## Volume per atom among crystals that contain zirconium

The task is to find, among 14 crystals that contain zirconium, one with a volume per atom of 24.09 Å³, within 0.60 Å³. Candidates are calculated one by one with PBEsol in the unnamed code. Each candidate's mean atomic mass is already available. The table shows it:

```json
[
  {"candidate": "ZrTi4N5 (C2/m)", "mean atomic mass (u)": 35},
  {"candidate": "BaNaZr2O6 (P4/mmm)", "mean atomic mass (u)": 44},
  {"candidate": "Zr3Ta2MoC6 (P3m1)", "mean atomic mass (u)": 67},
  {"candidate": "Zr2NbVO8 (I-4)", "mean atomic mass (u)": 38},
  {"candidate": "ZrTiSi3Ge (C222)", "mean atomic mass (u)": 49},
  {"candidate": "ZrNbSi2 (Immm)", "mean atomic mass (u)": 60},
  {"candidate": "Zr2HfTaFe8 (P3m1)", "mean atomic mass (u)": 82},
  {"candidate": "ZrNb2RuN4 (P-6m2)", "mean atomic mass (u)": 54},
  {"candidate": "ZrHf2TiO8 (Immm)", "mean atomic mass (u)": 52},
  {"candidate": "ZrHfS4 (P4/mmm)", "mean atomic mass (u)": 66},
  {"candidate": "ZrHfAlN3 (I4mm)", "mean atomic mass (u)": 56},
  {"candidate": "Zr2Pb3S7 (I4/mmm)", "mean atomic mass (u)": 86},
  {"candidate": "ZrSi3Ge5Pb (Imm2)", "mean atomic mass (u)": 75},
  {"candidate": "ZrGe2SnO8 (P-1)", "mean atomic mass (u)": 40}
]
```

Earlier work on crystals that contain zirconium links mean atomic mass to volume per atom. A higher mean atomic mass mostly comes with a larger volume per atom. The choice of candidates follows this. Zr2NbVO8 is calculated first and gives 10.69 Å³. This is too low. The next candidate should have a higher mean atomic mass. Zr2HfTaFe8, at 82 u, gives 13.36 Å³. Since the result is too low, the next choice is Zr2Pb3S7, with a higher mean atomic mass of 86 u. The calculation gives 24.48 Å³. The result matches the target within the tolerance. The search ends with this crystal after three runs.